Among 14 crystals that contain nickel, we seek one whose maximum zone-centre phonon frequency without LO shift equals 366.24 cm⁻¹ within 10.00 cm⁻¹, evaluating the candidates one after another with MACE-MPA-0 in MACE 0.3.16.

Values of the mean nearest-neighbour distance from earlier calculations are available for all candidates and appear in the table that follows.

| candidate | structure | mean nearest-neighbour distance (Å) |
|---|---|---|
| NiCuIr2 | I4/mmm | 2.62 |
| Mn2CoNi2 | I4mm | 2.40 |
| Ni3CuAg2Sn2 | Pm | 2.61 |
| Co2NiCu2 | Immm | 2.49 |
| Ni2Pd4Si3 | Amm2 | 2.38 |
| Co21Ni2B6 | Fm-3m | 2.11 |
| NiCu2Ir | P3m1 | 2.54 |
| ZnCo3NiCu3 | P-6m2 | 2.51 |
| HfTa2NiO8 | P2 | 1.97 |
| FeNi2Pd | R3m | 2.54 |
| Fe3Co2Ni | Cmmm | 2.47 |
| NiCu2Sn | Cmcm | 2.58 |
| Co3NiCu2 | Cm | 2.46 |
| Co4NiSi10 | C2/m | 2.32 |

For crystals that contain nickel, earlier results indicate that the maximum zone-centre phonon frequency without LO shift is mostly lower where the mean nearest-neighbour distance is larger, and the search made use of this. For the first candidate, Co2NiCu2, the calculation gives 234.82 cm⁻¹. This is too low, so a crystal with a smaller mean nearest-neighbour distance comes next: Co4NiSi10, whose mean nearest-neighbour distance is 2.32 Å. It gives 362.38 cm⁻¹. After two runs, Co4NiSi10 gives 362.38 cm⁻¹, which meets the target of 366.24 cm⁻¹.